Which of 10 crystals that contain tin had a band gap of 1.318 eV, within 0.100 eV? We calculated one candidate after another with RPBE in SIESTA. The structures had been relaxed beforehand with PBEsol.

The table gives the mean atomic mass of each candidate, known in advance.

| candidate | structure | mean atomic mass (u) |
|---|---|---|
| SrSnO3 | cubic perovskite | 50.9 |
| MgZnSiSnO6 | R3 | 33.2 |
| ZrHf2SnO8 | Pmm2 | 57.9 |
| CuAg5Sn2 | Pm | 105.0 |
| Mn3Sn | P6_3/mmc | 70.9 |
| SnSiO4 | C222_1 | 35.1 |
| Ba2TiSnO6 | P4/mmm | 53.7 |
| WSnO4 | Pnna | 61.1 |
| Ni3Sn2S2 | R-3m | 68.2 |
| Sn3CO8 | C2 | 41.3 |

Among crystals that contain tin, earlier results had shown that the band gap was mostly smaller where the mean atomic mass was higher. We used this to pick candidates.

The search began with Mn3Sn, at 0.000 eV.

The value fell short of the target, so we moved to a lower mean atomic mass and took SrSnO3 (50.9 u), which gave 1.266 eV.

This was the crystal being looked for, and the search ended there.